For ZnHgSe2 (P3m1), I searched for the strain along [1-100] under uniaxial stress that brings the density to 6.95 g/cm³ ± 0.01 g/cm³. All runs used PBEsol in Quantum ESPRESSO. I can only run calculations at the following settings: -2.4, -1.2, 0, +1.2 and +2.4 %.

The first run, at 0 %, gave 6.90 g/cm³. So far the result is too low. It is known that stretching a crystal usually lowers its density. On that basis I continued with -2.4 %, which gave 6.96 g/cm³. The result lies within the tolerance of the target, so no further runs are needed. The exact target of 6.95 g/cm³ corresponds to roughly -2.00 %, interpolated between the runs.